At which strain along the line at right angles to a shortest lattice vector under uniaxial stress does the electron affinity of GeS2 (single layer) reach 4.49 eV, within 0.02 eV? We answer this with calculations using WC in Quantum ESPRESSO 7.5. These calculations start from structures relaxed with PBEsol. Settings in between cannot be run. The allowed settings are -1.5, 0, +1.5 and +3 %.

The first run is at -1.5 %. It gives 4.06 eV. The first run sits at one end of the available settings. Its value is too low. Settings on one side remain to be tried. Next comes 0 %, with a result of 4.15 eV.

The last step went the right way but not far enough. So we go further, to +1.5 %. It gives 4.30 eV. The last two runs give a linear estimate of about +3.4 %. The nearest available setting is +3 %. There we get 4.49 eV. The value lies within the tolerance. We stop after four runs.